Screening of crystals of three elements by density

To find which of 14 crystals of three elements has a density of 2.897 g/cm³ within 0.200 g/cm³, calculations with PBEsol in VASP were carried out candidate by candidate. Each candidate's mean atomic mass, known beforehand, is shown below.

| candidate | structure | mean atomic mass (u) |
|---|---|---|
| SrZrO3 | cubic perovskite | 45 |
| Tl2SbP3 | P-6m2 | 104 |
| LaGaNi4 | P-6m2 | 74 |
| Li3HSe | Pm-3m | 20 |
| InGeCl5 | P1 | 52 |
| ZrSnO4 | P-4m2 | 46 |
| MgPb2S3 | P3m1 | 89 |
| LaCuSb2 | P4/nmm | 111 |
| Al7GaN8 | P3m1 | 23 |
| Tl2SbP3 | R-3m | 104 |
| ZnCd2Te3 | P6/mmm | 112 |
| BiClO | P4/nmm | 87 |
| Zn7CdTe8 | F-43m | 99 |
| Li4SO | R-3m | 13 |

In the search, use was made of the tendency, seen in earlier results for crystals of three elements, of a higher mean atomic mass to go mostly with a higher density.

1. The calculation for BiClO, taken first, gave 7.802 g/cm³.
2. As the value exceeded the target, Li4SO, whose mean atomic mass is lower at 13 u, was calculated next and gave 1.841 g/cm³.
3. A straight line through the last two results places the target at a mean atomic mass of about 26 u. Of the remaining candidates, Al7GaN8 comes nearest (23 u), and it gave 3.639 g/cm³.
4. According to a linear estimate, a mean atomic mass of about 19 u is required. The nearest candidate left is Li3HSe, at 20 u, which gave 2.815 g/cm³.

At 2.815 g/cm³, the result for Li3HSe meets the target, and the search was concluded after four runs.